### Finding a crystal with the right effective electron mass among crystals of three elements

Among 12 crystals of three elements, we are looking for one with an effective electron mass of 0.153 mₑ, within 0.020 mₑ. We compute the effective electron mass for one crystal after another, using PBE in CP2K 2026.2.

Earlier calculations give us the band gap of every candidate, as listed here:

```
candidate        band gap (eV)
Al4As3P (I-42m)          1.570
Sc2InN3 (P3m1)           1.620
HfSn3S8 (R-3m)           0.599
Al7As3P4 (R3m)           1.485
La2ZnO4 (Cmce)           2.131
Al3In4As7 (C2)           0.319
Zn4TeS3 (Cm)             0.737
AgSbS2 (C2/c)            1.237
Hf3Ge3N8 (Pm)            1.650
CsSrBr3 (Pnma)           4.359
TaBC2 (P6_3mc)           0.308
Al2SbAs (C222)           1.197
```

To choose the next candidate, we lean on earlier results for crystals of three elements, which show that those with a larger band gap mostly have a larger effective electron mass.

The first candidate is CsSrBr3, which gives 0.354 mₑ. Too high. La2ZnO4, whose band gap is 2.131 eV, is smaller in band gap and gives 0.984 mₑ. La2ZnO4 doesn't follow the rule of thumb, since its result lies further from the target. So there is more to it than the band gap. As the result is above the target, TaBC2 was chosen next for its smaller band gap (0.308 eV). This gives 0.095 mₑ. If we draw a straight line through the last two points, the target sits near a band gap of 0.427 eV. The nearest remaining candidate is Al3In4As7, at 0.319 eV, which gives 0.028 mₑ. That went the wrong way: Al3In4As7 took us away from the target. The band gap is only a rough guide. As the result falls short of the target, Zn4TeS3, with a larger band gap of 0.737 eV, is calculated next and gives 0.140 mₑ. Zn4TeS3 meets the target with 0.140 mₑ. That took five runs.